# Search for a specified Young's modulus in crystals that contain barium

Which of 11 crystals that contain barium has a Young's modulus of 57.56 GPa, within 8.00 GPa? We answer this by calculating the Young's modulus of one candidate after another with PBE in GPAW 26.7.0. The following table lists the formation energy of the candidates, taken from earlier calculations.

```
candidate           formation energy (eV/atom)
BaMgTe4 (P2_1/c)                        -0.818
Ba2SrAl3Ge3H3 (R3)                      -0.509
Ba2O3 (I4_1md)                          -2.042
Ba2LaNbO6 (Fm-3m)                       -2.984
Ba2TiNbO6 (Fm-3m)                       -2.972
Ba3PbTe4 (Pm-3m)                        -1.412
BaSrMgWO6 (F-43m)                       -2.720
Ba2TiPbO6 (Fm-3m)                       -2.363
BaSrHf2O6 (P4/mmm)                      -3.299
Ba4Se3O (Pm-3m)                         -1.977
Ba2ZrHfO6 (P4/mmm)                      -3.299
```

For crystals that contain barium, earlier results indicate that the Young's modulus is mostly lower where the formation energy is higher. This trend guides the search.

As the first candidate, Ba2ZrHfO6 has a Young's modulus of 241.24 GPa. To lower the result, we select Ba3PbTe4, with a higher formation energy of -1.412 eV/atom. Its value is 41.45 GPa. This is below the target, so a crystal with a lower formation energy is next: Ba4Se3O, with -1.977 eV/atom. It gives 58.81 GPa. This crystal meets the target, and no further candidates are examined.